For PdO (P4_2/mmc), we search for the pressure that yields an elastic constant C33 of 417.98 GPa within 5.00 GPa, running PBEsol calculations in VASP. Only the settings 0, 5, 10 and 15 GPa enter the calculations, so the answer must come from among them.

The first run, at 15 GPa, gives 447.65 GPa. With the first run at the edge of the range and its value too high, every remaining candidate lies on one side. The search turns to 10 GPa and obtains 414.54 GPa.

This meets the target of 417.98 GPa within the tolerance, so no further runs are needed. From an interpolation between the runs, exactly 417.98 GPa falls at about 10.52 GPa.